The exercise asked which of 12 crystals that contain boron had a maximum zone-centre phonon frequency without LO shift of 293.61 cm⁻¹, within 30.00 cm⁻¹. The maximum zone-centre phonon frequency without LO shift was calculated with PET-OMat-S in UPET 0.3.1, one candidate at a time. The mean nearest-neighbour distance of each candidate was already known from earlier calculations and is listed below.

| candidate | mean nearest-neighbour distance (Å) |
|---|---|
| CoPdB (Fmmm) | 2.2336 |
| Al3Pt3BC (Amm2) | 2.1615 |
| Ga6Si2B (P-62m) | 2.5968 |
| B4Sb2AsP (Pm) | 2.0681 |
| Li4BN2Cl (P4/mmm) | 1.8836 |
| MgGeB2C (Pmn2_1) | 1.9425 |
| Ti6BC3 (Amm2) | 2.1648 |
| B3AsPN (P3m1) | 1.8114 |
| VMoB2 (Amm2) | 2.0508 |
| BaB6 (Pm-3m) | 1.9515 |
| Pt4B3 (C2/c) | 2.1062 |
| AlIn2BAs4 (P3m1) | 2.4157 |

For crystals that contain boron, earlier results indicated that a larger mean nearest-neighbour distance mostly went with a lower maximum zone-centre phonon frequency without LO shift. We used this to choose among the candidates.

1. The search started with Al3Pt3BC. Its maximum zone-centre phonon frequency without LO shift was 593.96 cm⁻¹.
2. Being too high, the result led to the choice of AlIn2BAs4, a crystal with a larger mean nearest-neighbour distance of 2.4157 Å, which yielded 568.53 cm⁻¹.
3. Since the last result was too high, a candidate with a larger mean nearest-neighbour distance was taken. For Ga6Si2B (2.5968 Å), 301.14 cm⁻¹ was obtained.

The result was within the tolerance of the target, which identified this crystal as the one sought.